### Screening crystals of four elements for a target volume per atom

Target: a volume per atom of 10.6 Å³, within 0.6 Å³, among 11 crystals of four elements. Calculations run one candidate at a time, with PBE in VASP. The table gives the mean atomic mass of each candidate, known in advance.

```
candidate           mean atomic mass (u)
LiInAsCl (P-6m2)                    58.0
YZnAsO (P4/nmm)                     61.3
TaNb2Al7Cu (Cm)                     56.3
HfTiSiGe (Pmmm)                     81.8
Cd3BiAs2P (P-6m2)                  103.9
ScCrBC (Pmmn)                       29.9
Cd5TeSe2S2 (I-4m2)                  91.2
SrFe2AuGe (P4/nmm)                  93.8
Cd2HgSeS2 (Imm2)                    94.8
Na2Zn2AgAu (P-6m2)                  80.3
NbSi4SnC4 (Imm2)                    37.2
```

The choice follows earlier results for crystals of four elements: those with a higher mean atomic mass mostly have a larger volume per atom as well.

A first calculation for HfTiSiGe gives 16.9 Å³. Since the value is too high, LiInAsCl is tried next for its lower mean atomic mass of 58.0 u. It gives 28.7 Å³. Against the rule of thumb, LiInAsCl moved the result away from the target. So the mean atomic mass is not the only factor. Searching on. Since the value is too high, ScCrBC is tried next for its lower mean atomic mass of 29.9 u. It gives 10.9 Å³. The search ends here, with this crystal as the answer.